This memo sets out a search for the pressure giving WSnO5 (I4mm) a lattice parameter c of 9.1624 Å within 0.0200 Å, using LDA calculations in SIESTA 5.4.2. Only the settings 0, 1.5, 3 and 6 GPa are available for calculation.

The initial run was made at 0 GPa and gave 9.2771 Å. With the current result too high, the search moves to 1.5 GPa, because pressure usually shortens the lattice parameters. The new value is 9.1749 Å. This meets the target of 9.1624 Å within tolerance. The search is complete after two runs.